Tuning the volume per atom of PtMoS4 (P-3m1) by changing the strain along [0001] under uniaxial stress

We searched for the strain along [0001] under uniaxial stress at which PtMoS4 (P-3m1) had a volume per atom of 17.65 Å³, allowing a deviation of 0.03 Å³. All runs used PBE+D3(BJ) in GPAW. We restricted ourselves to -2, -1, 0, +1 and +2 %, because no calculations could be carried out at any other setting.

We began with a run at −1 %, which gave 17.36 Å³. We were too low at this stage. Since stretching a crystal usually gives it more volume, we moved to +1 %, on the side that should correct this. That run gave 17.65 Å³. That result fell within the tolerance of the target, and we ended the search after two runs.